We look for a minimum direct gap of 1.644 eV, within 0.100 eV, among 10 crystals that contain oxygen. One crystal is calculated at a time. The method is revPBE+D3(BJ), and the program is SIESTA 5.4.2.

For reference, the table gives the mean nearest-neighbour distance of all candidates. The numbers are from earlier calculations.

\begin{tabular}{lr}
\hline
candidate & mean nearest-neighbour distance (Å) \\
\hline
Cs2O (R-3m) & 2.86 \\
Sn3PbO4 (Pmm2) & 2.27 \\
RbClO3 (R3m) & 1.85 \\
Na2CO3 (C2/m) & 1.68 \\
MgSnO2 (P2\_1/m) & 2.06 \\
RbIO3 (R3m) & 2.14 \\
Mg2ZnO3 (P-3m1) & 2.11 \\
MgO (rock salt) & 2.11 \\
Cs2IBrO6 (Cm) & 2.08 \\
Ga2O3 (C2/m) & 1.89 \\
\hline
\end{tabular}

The choice of candidate relies on earlier results for crystals that contain oxygen. In those results, the minimum direct gap is mostly smaller where the mean nearest-neighbour distance is larger. Candidate one is MgSnO2. Its calculated minimum direct gap is 2.241 eV. This lies above the target. Next is Sn3PbO4, whose mean nearest-neighbour distance is larger, at 2.27 Å. Its result is 1.665 eV. This crystal meets the target. No further candidates were checked.